**Dependence of the minimum direct gap of ZnSnAsP (I2_12_12_1) on strain along [100] under uniaxial stress**

At which strain along [100] under uniaxial stress does the minimum direct gap of ZnSnAsP (I2_12_12_1) reach 1.12 eV, within 0.01 eV? evGW@r2SCAN calculations in VASP are used to find out. Crystal structures were taken from earlier HSE06 relaxations. Runs are available only at 0, +1.2, +2.4 and +3.6 %.

The first run, at +2.4 %, gives 1.07 eV. The value falls short of the target. With a single point the direction is unknown, so the next run is at +3.6 %, giving 1.00 eV. A straight line through the last two runs reaches the target at about +1.5 %. The nearest available setting, +1.2 %, gives 1.12 eV. The result matches the target of 1.12 eV within the tolerance, so the search stops after three runs.